### Selection from crystals that contain sulfur by Fermi velocity

This search looked among 9 crystals that contain sulfur for one with a Fermi velocity of 5.250 ×10⁵ m/s, within 0.100 ×10⁵ m/s, calculating one candidate after another with PBEsol in VASP. For all candidates the mean atomic mass was known in advance:

```
candidate  structure  mean atomic mass (u)
ZnCoSO          P3m1                    43
MnCrTeS         P3m1                    67
Hg2TeS        P4/mmm                   140
BiS3             R3m                    76
MnCrSeS         P3m1                    54
Nb2PbS          Imm2                   106
FeCoS2          R-3m                    45
InAgS2          R-3m                    72
CdCuS2          C2/m                    60
```

Among crystals that contain sulfur, earlier results had shown that the Fermi velocity was mostly higher where the mean atomic mass was higher. The candidates were picked with this in mind.

First, MnCrTeS was calculated: 2.651 ×10⁵ m/s.

The value was below the target. A higher mean atomic mass was needed, and Nb2PbS, at 106 u, gave 2.719 ×10⁵ m/s.

This was too low, so a crystal with a higher mean atomic mass came next: Hg2TeS, whose mean atomic mass was 140 u. It gave 6.929 ×10⁵ m/s.

Across three runs, the best result was 6.929 ×10⁵ m/s, obtained for Hg2TeS. The results and the rule guiding the search indicated that the wanted crystal should have a mean atomic mass between 106 u and 140 u. Since no untried candidate lay in that range, the search was ended there.